Searching among crystals of the NiAs type for a chosen elastic constant C11

Which of 10 crystals of the NiAs type has an elastic constant C11 of 79.5 GPa, within 10.0 GPa? To answer this, PET-MAD-S 1.6 calculations are run in UPET on one candidate after another. The volume per atom of each candidate, known from earlier calculations, is listed in the table below.

```
candidate	volume per atom (Å³)
NbS	15.66
MoN	10.03
NbN	10.72
AlP	16.03
ZnCu	12.51
NbAs	17.53
AlAs	18.22
TaN	10.62
CuSn	18.76
AlCu	13.30
```

Earlier results for crystals of the NiAs type indicate that a larger volume per atom mostly goes together with a lower elastic constant C11. The choice of candidates was based on this.

The first calculation is made for TaN and gives 529.0 GPa. Since the result lies above the target, the next candidate should have a larger volume per atom. This is AlAs, with 18.22 Å³, and its calculation gives 143.4 GPa. With the result too high, CuSn is chosen next for its larger volume per atom of 18.76 Å³. It gives 76.2 GPa. The search is complete with CuSn, which reaches 76.2 GPa and so meets the target of 79.5 GPa after three runs.